For AlGa5As6 (P3m1), the question was which biaxial strain in the (0001) plane would bring the in-plane stress to −4.2 GPa, within 0.4 GPa. Runs with PBEsol in GPAW were made to settle it. Calculations were limited to the settings -2.4, -1.2, +1.2 and +2.4 %.

The search started with a run at +1.2 %, which gave 1.8 GPa. Given a value that was too high, and given that more stretching needs more tensile stress, the search moved to −1.2 %. The calculation returned −2.1 GPa.

According to a straight line through the two latest points, the target lay near −2.5 %. A run at −2.4 %, as close to this as possible, gave −4.3 GPa. The value was within the tolerance of the target, which ended the search.